### Ge5TeSe4 (C2/m): the pressure needed for a wanted volume per atom

The aim is to find the pressure at which Ge5TeSe4 (C2/m) has a volume per atom of 22.716 Å³, to within 0.040 Å³. I use r2SCAN in VASP. I can run calculations only at the following settings: 0, 0.5, 1, 1.5 and 2 GPa.

The first run, at 0 GPa, gives 23.115 Å³. So far the result is too high. Because pressure lowers the volume per atom, the next run used 0.5 GPa. It gives 22.889 Å³. Drawing a straight line through the last two results puts the target near 0.88 GPa. At 1 GPa, the nearest setting, I obtain 22.699 Å³. The value is close enough to 22.716 Å³, so I end the search after three runs.

Below are the runs described above, listed from first to last.

```
pressure (GPa)  volume per atom (Å³)
0                             23.115
0.5                           22.889
1                             22.699
```